At which strain along [0001] under uniaxial stress does the volume per atom of Ta2Nb2VMoN6 (P-6) come to 10.887 Å³, within 0.009 Å³? I answered this with PBEsol calculations in VASP. The settings are limited to 0, +1, +2 and +3 %, so any run has to use one of them.

My first run was at +1 %. It gave 10.829 Å³. At this point the result was too low. It is known that stretching a crystal usually gives it more volume, and that told me which side to search on. The next setting was +3 %, with a result of 10.947 Å³. A linear estimate from the last two runs points to about +2.0 %. I used +2 %, the closest available setting, and it gave 10.888 Å³. Since this lies within the tolerance, no further runs were needed. The search took three runs in total.